In this part we want to find the strain along [001] under uniaxial stress at which the density of SnPbTe2 (P4/mmm) reaches 7.06 g/cm³, within 0.01 g/cm³. To answer this we ran calculations with vdW-DF-cx in SIESTA 5.4.2. The runs were limited to 0, +0.8, +1.6 and +2.4 %, so no other settings were available to us.

At 0 %, the result is 7.22 g/cm³.
So far the value is too high. We know that stretching a crystal usually lowers its density, so the next step was +0.8 %, which gave 7.17 g/cm³.
A straight line through the last two runs reaches the target at about +2.56 %. The nearest setting we can use is +2.4 %, and it gives 7.06 g/cm³.
This is close enough to 7.06 g/cm³, and we are done after three runs.